Here we search 8 crystals that contain nitrogen for a band gap of 0.90 eV. The tolerance is 0.04 eV. We calculate one candidate after the other with PBEsol+D3(BJ) in GPAW. The crystal structures were relaxed beforehand with a different method, LDA. The mean atomic mass is already known for every candidate. Here it is:

```
candidate    structure  mean atomic mass (u)
GaInN2            P3m1                    53
AlGaSb4P3N3       P3m1                    60
Mg2SiGeN4           Pc                    26
Ga4Sb2PN           I-4                    71
Al2GaIn3N6        P31m                    46
Al2In2As3N          Pm                    65
AlGaIn4P3N3       P3m1                    58
InAlN2            P3m1                    42
```

Earlier results give us a rule of thumb for crystals that contain nitrogen. When the mean atomic mass is higher, the band gap is mostly smaller. This guides which candidate we try. First candidate: Al2In2As3N. Its band gap is 0.00 eV. We are below the target. So we look for a lower mean atomic mass. GaInN2, at 53 u, gives 0.44 eV. From the last two results, a straight line points to a mean atomic mass of roughly 40 u. We take InAlN2, with 42 u, as the closest. It gives 1.04 eV. Draw a straight line through the last two results. It reaches the target near a mean atomic mass of 45 u. The closest remaining candidate is Al2GaIn3N6 (46 u), and it gives 0.87 eV. The search is over after four runs: this crystal is the one we were looking for.